At which biaxial strain in the (010) plane does the band gap of Si3Ge3N8 (Cc) attain 2.93 eV, within a tolerance of 0.02 eV? This question is addressed by PBE calculations in VASP. Calculations could be carried out only at 0, +1, +2 and +3 %.

The first run, at 0 %, gives 3.13 eV. A result that is too high at the outermost setting leaves only one direction open. The subsequent run therefore used +2 %, for which the value was 2.92 eV. The result agrees with the target of 2.93 eV within the tolerance, which concludes the search.